Biaxial strain in the (0001) plane as a handle on the volume per atom of ZrHfVRe3 (P6_3mc)

In this exercise, the biaxial strain in the (0001) plane is varied until the volume per atom of ZrHfVRe3 (P6_3mc) lies within 0.040 Å³ of 16.913 Å³. The volume per atom is calculated with PET-OMat-S in UPET 0.3.1. For this exercise, the available settings are limited to -1.5, 0, +1.5 and +3 %.

A first calculation at +3 % yields 17.756 Å³. So far the result is too high, and it is known that stretching a crystal usually gives it more volume. The search therefore continues with +1.5 % and obtains 17.483 Å³.

Drawing a straight line through the last two results gives an estimate of about −1.6 %. We run at −1.5 %, the nearest available setting, and get 16.930 Å³. That is close enough to 16.913 Å³ to lie within the tolerance, so the search stops after three runs.